### Finding the biaxial strain in the (0001) plane that gives Mg4CdTeS4 (R3m) the wanted minimum direct gap

For Mg4CdTeS4 (R3m) we search for the biaxial strain in the (0001) plane that gives a minimum direct gap of 0.487 eV within 0.020 eV. Each run is a PBE+D3(BJ) calculation in SIESTA. Before these calculations, all structures had been relaxed with PBE. Only -2, -1, 0, +1 and +2 % are available as settings for a run.

A first calculation at 0 % yields 0.693 eV. Above target. To learn which way the value moves, we run at +1 % as well and obtain 0.775 eV. Drawing a straight line through the last two points puts the target near -2.5 %. So we go to -2 %, which gives 0.494 eV. This is close enough to the target of 0.487 eV, and the search stops after three runs.